### A screen of crystals that contain iridium for a chosen mean nearest-neighbour distance

Using MACE-MPA-0 in MACE, the mean nearest-neighbour distance was computed candidate by candidate to find, among 12 crystals that contain iridium, one at 2.79 Å within 0.03 Å.

For all candidates, the mean atomic mass was available beforehand and is listed below.

```
candidate     structure  mean atomic mass (u)
RhIr3O8            Cmmm                  67.3
Ni3Ir              Pmm2                  92.1
ZrIr2MoSi2       Pmc2_1                 104.6
LiInIr4O8         F-43m                  72.8
Ba2TaIrO6        P4/mmm                  74.4
Al4CuIr            I422                  60.6
ZrIr2       cubic Laves                 158.6
IrSe2            rutile                 116.7
Ir5Sn7             I4mm                 149.3
TiNbIr2O8          Imm2                  54.4
RhIr3O8            P2/m                  67.3
RhIrO4           Pmn2_1                  59.9
```

Previous results on crystals that contain iridium showed the mean atomic mass and the mean nearest-neighbour distance mostly rising together, those with a higher mean atomic mass having a larger mean nearest-neighbour distance. This guided the search.

The search started with RhIrO4 and obtained 1.97 Å. Since the value fell short of the target, the next candidate was chosen with a higher mean atomic mass. The calculation for ZrIr2 (158.6 u) yielded 2.78 Å. The search among crystals ended here, as this candidate matched the target within the tolerance.